### Choosing the biaxial strain in the (001) plane at which GeO2 (Cc) attains a required in-plane stress

At which biaxial strain in the (001) plane does the in-plane stress of GeO2 (Cc) reach 0.5 GPa, to within 0.1 GPa? Calculations with PBE in VASP 6.6.1 are used to find out. A run may be requested at -1.5, -0.75, +0.75 and +1.5 %, but not at any other setting.

A first calculation at -0.75 % yields -0.5 GPa. As things stand the result is too low. We know that more stretching needs more tensile stress, and this points towards +0.75 %. That setting gives 0.5 GPa. This is within the tolerance of the target, and the search is complete.